At which share of S replaced by Se does HfS2 (CdI2 type) have a lattice parameter a of 6.31 Å, within 0.01 Å? To be answered by PET-MAD-S 1.6+D3(BJ) calculations in UPET. Runs are available only at 0, 25, 50, 75 and 100 %.

Initial setting 50 %, result 6.39 Å.

To see which way to go from a value that is too high, run at 0 %. It gives 6.30 Å.

The result is close enough to 6.31 Å. Search ends.

By interpolation, 6.31 Å falls at roughly 5.6 %.